# Adjusting biaxial strain in the (0001) plane to reach a target band gap in WSe2 (P6_3/mmc)

At which biaxial strain in the (0001) plane does the band gap of WSe2 (P6_3/mmc) come to 0.98 eV, to within 0.01 eV? This question is addressed through vdW-DF-cx calculations carried out in SIESTA 5.4.2. Structural relaxation had been carried out in advance with r2SCAN+D3(BJ), and the resulting geometries were used as given. Runs are possible at 0, +0.75, +1.5 and +2.25 % and at no other settings.

The initial run was made at +2.25 % and produced 0.77 eV.

The starting setting was the most extreme one available. Its value fell short of the target. Settings on the far side do not exist, so the search moved the other way. With +0.75 %, the value is 0.98 eV. The result is within the tolerance, so no further runs are required.